**Finding the pressure at which CaMg3Se4 (Cm) reaches a set maximum zone-centre phonon frequency without LO shift**

I want the pressure that brings the maximum zone-centre phonon frequency without LO shift of CaMg3Se4 (Cm) to 311.51 cm⁻¹, within 1.00 cm⁻¹, and I find it through PBEsol calculations in the unnamed code. Calculations can be run at 0, 1, 2 and 3 GPa, but not at values in between or beyond these.

My first run is at 2 GPa and gives 319.20 cm⁻¹. The value is above the target. With a single run I cannot tell which direction lowers it, so I try 0 GPa next and get 299.39 cm⁻¹.

The straight line through the last two results crosses the target at about 1.2 GPa. At the nearest setting, 1 GPa, I get 311.16 cm⁻¹. The search is complete after three runs, as the result falls within the tolerance.

The following table gives the complete sequence of runs, in the order I ran them.

```
pressure (GPa)  max. phonon at Γ, no LO shift (cm⁻¹)
2                                             319.20
0                                             299.39
1                                             311.16
```